We want the biaxial strain in the (001) plane at which CePd2Si2 (I4/mmm) has a mean nearest-neighbour distance of 2.536 Å, give or take 0.001 Å. To find it we run PBEsol calculations with the unnamed code. Now, runs can be done at -2.4, -1.6, -0.8 and 0 %, but not at any other setting.

First we try -2.4 %. That gives 2.531 Å.

The value so far is too low, and since stretching a crystal usually moves its atoms apart, the next setting to try is -0.8 %, which gives 2.541 Å.

A straight line through the last two runs reaches the target at about -1.60 %. The nearest setting we can use is -1.6 %, and it gives 2.536 Å.

That result is within the tolerance, and the search ends.